### A target band gap among crystals that contain hafnium

Among 9 crystals that contain hafnium, the aim is one with a band gap of 3.6 eV, give or take 0.1 eV. The band gap is calculated with HSE06+D3(BJ)-ATM in the unnamed code for one candidate after another. Structural relaxation was done beforehand, with PBEsol. Known values of mean atomic mass for all candidates are collected below.

| candidate | structure | mean atomic mass (u) |
|---|---|---|
| HfSiC2 | R3m | 57.6 |
| HfSiN2O | Cc | 50.1 |
| BaSrHf2O6 | Pmc2_1 | 67.8 |
| Hf2SnO6 | C2 | 63.5 |
| ZrHfTi2O8 | Pmm2 | 41.1 |
| HfSi4C5 | R3m | 35.1 |
| ZrHf2TiO8 | C222 | 52.0 |
| SrHfO3 | P4/mbm | 62.8 |
| SrHfAl2O6 | P4/mmm | 41.6 |

For crystals that contain hafnium, earlier calculations suggest that the band gap is mostly larger when the mean atomic mass is higher. The choice of candidates follows that trend. The search starts with Hf2SnO6, which gives 5.3 eV. Too high, then. Next is HfSiN2O, whose mean atomic mass of 50.1 u is lower, and it yields 5.0 eV. Since the value is above the target, ZrHfTi2O8 follows, its mean atomic mass of 41.1 u being lower. It returns 3.6 eV. That matches the target of 3.6 eV, so this crystal is the one sought.